Tuning the volume per atom of Ta2WN3 (P3) through the biaxial strain in the (0001) plane

This page records a search for the biaxial strain in the (0001) plane that gives Ta2WN3 (P3) a volume per atom of 10.6 Å³, within 0.1 Å³. All runs were made with PET-OMAD-S in UPET 0.3.1. No settings other than -4.5, -3, -1.5 and 0 % are accessible for the runs.

The search is started at 0 %, where 11.0 Å³ results. It is known that stretching a crystal usually gives it more volume. With the current value too high, the search was therefore moved to −1.5 %, which gave 10.8 Å³. A straight line through the last two runs reaches the target at about −3.0 %. The nearest available setting, −3 %, gives 10.6 Å³. The result lies close enough to the target, and no further runs are needed. In total, three runs were made.